## A search for ionisation energy among films that contain sulfur

The aim is to find, among 10 films that contain sulfur, one with an ionisation energy of 4.48 eV, give or take 0.08 eV. Candidates are calculated one by one with MS2 in VASP 6.6.1. Structure relaxation was done separately, with r2SCAN, ahead of the calculations reported here. Earlier calculations already give the band gap of each candidate:

| candidate | crystal structure | film | band gap (eV) |
|---|---|---|---|
| SnS2(110) | I-42d | 9.7 Å | 2.005 |
| MgPbSeS(11-20) | P-6m2 | 9.9 Å | 1.234 |
| CdHgSeS(11-20) | R3m | 8.5 Å | 1.252 |
| CaSO4(100) | Cmcm | 10.5 Å | 6.098 |
| Tl3AsSe2S(010) | Cm | 14.4 Å | 1.225 |
| MgCdSeS(11-20) | P3m1 | 6.2 Å | 2.658 |
| HfSnS4(110) | Imma | 10.4 Å | 1.429 |
| Pb2SeS(110) | P4/mmm | 9.0 Å | 0.861 |
| Zn2CdSeS2(100) | I-4m2 | 9.9 Å | 2.055 |
| Cd2SeS(11-20) | P3m1 | 6.3 Å | 2.174 |

For films that contain sulfur, earlier data suggest the band gap and the ionisation energy mostly rise together: a larger band gap usually means a higher ionisation energy. This steers the search.

1. For the first candidate, MgPbSeS(11-20), the calculated ionisation energy is 5.24 eV.
2. The result is above the target. Moving to a smaller band gap, we try Pb2SeS(110) (0.861 eV), which gives 4.48 eV.

This crystal meets the target, so the search is done.